Using HSE12 in VASP, runs at several settings of the biaxial strain in the (001) plane are made until the band gap of MgBe3Ge4P8 (C2) lies within 0.009 eV of 1.977 eV. Before these calculations, all structures had been relaxed with HSE06. The available settings are limited to -2.25, -1.5, -0.75 and 0 %.

At 0 %, the first run yields 1.995 eV. With the extreme setting already giving too high a value, only settings in one direction are left to test. Next is -0.75 %, with a result of 1.948 eV. Since 1.977 eV falls between the results for the neighbouring settings -0.75 % and 0 %, and neither result is within the tolerance, no setting is accepted. The closest is 0 %, with 1.995 eV. A straight line through both results meets the target at about -0.29 %.